Aim: among 11 crystals that contain lanthanum, find one with a density of 7.3 g/cm³ (tolerance 0.1 g/cm³). Each candidate is calculated in turn with PBEsol, using the unnamed code.

Known mean atomic mass for all candidates:

```
candidate,structure,mean atomic mass (u)
LaNbPb2S3O3,Pmm2,79.04
La3Pb,Cu3Au type,155.98
La2NiSiO6,P4/mmm,46.06
La3Eu3Ga2O10,Fmm2,65.11
La3YO6,Pm,60.16
La2S3,P-3m1,74.80
LaCeZn4,Imm2,90.09
La4Pt4BiSb3,P-43m,159.19
KLaRuO4,I4mm,49.01
LaS,NiAs type,85.48
Ca2LaRuO6,R-3,41.61
```

Guide for the search: among crystals that contain lanthanum, the mean atomic mass and the density have mostly risen together in earlier results, a higher mean atomic mass going with a higher density.

1. The first crystal calculated is KLaRuO4, giving 6.1 g/cm³.
2. That is below the target. Moved to a higher mean atomic mass with LaNbPb2S3O3, at 79.04 u. Result: 5.2 g/cm³.
3. LaNbPb2S3O3 breaks the rule of thumb, moving away from the target. So the mean atomic mass does not settle the matter by itself. Carrying on. Result below target. Next candidate La3Pb, whose mean atomic mass of 155.98 u is higher. It gives 8.4 g/cm³.
4. The value is too high, so the next pick has a lower mean atomic mass. LaCeZn4, with 90.09 u, gives 7.3 g/cm³.

Match found: this is the crystal that was looked for. Search closed.